The task is to find, among 16 crystals of three elements, a crystal with a band gap of 0.94 eV, within 0.10 eV. Each candidate is calculated in turn with PBEsol0 in VASP 6.6.1. We took structures that had already been relaxed with PBE+D3(BJ). For every candidate, the mean atomic mass is already known and listed here.

```
candidate         mean atomic mass (u)
BiSbSe3 (P2_1/m)                 113.5
Al2SeS (P-6m2)                    41.2
BiSbTe3 (P2_1/m)                 142.7
TaInCl8 (P2)                      57.9
TiSnS4 (P-3m1)                    49.1
Al4SeS3 (P-3m1)                   35.4
CdSnO2 (P4mm)                     65.8
WSeS (P-3m1)                      98.3
Sb4Te3Se3 (Pm)                   110.7
TaGaCl8 (P2)                      53.4
ScTaCl8 (P2)                      51.0
MgSnO2 (P4mm)                     43.8
Al4SeS3 (P3m1)                    35.4
Al2TeSe (R3m)                     65.1
TaAlCl8 (P2)                      49.2
MoAsBr (R3m)                      83.6
```

For crystals of three elements, earlier results suggest a simple guide: a higher mean atomic mass usually comes with a smaller band gap.

1. First up is ScTaCl8. Its band gap is 3.84 eV.
2. Too high. We move to BiSbSe3, whose mean atomic mass is higher at 113.5 u, and get 0.91 eV.

This crystal is the one we were looking for, and the search stops here.